Setting the mean nearest-neighbour distance of LaTiO3 (cubic perovskite) by adjusting the biaxial strain in the (001) plane

The aim is to find the biaxial strain in the (001) plane at which the mean nearest-neighbour distance of LaTiO3 (cubic perovskite) equals 2.125 Å to within 0.002 Å. I use WC calculations carried out with SIESTA 5.4.2. Only the settings -2.4, -1.2, 0, +1.2 and +2.4 % could be computed, so the answer has to be chosen from among them.

My first run, at 0 %, gives 2.121 Å. At this point my result was too low. It is known that stretching a crystal usually moves its atoms apart, so the next setting I chose was +2.4 %, and it yielded 2.130 Å. The last two runs, joined by a straight line, put the target at roughly +1.1 %. At +1.2 %, the nearest available setting, I find 2.125 Å. The run at +1.2 % gives 2.125 Å and thus meets the target. In total, I needed three runs.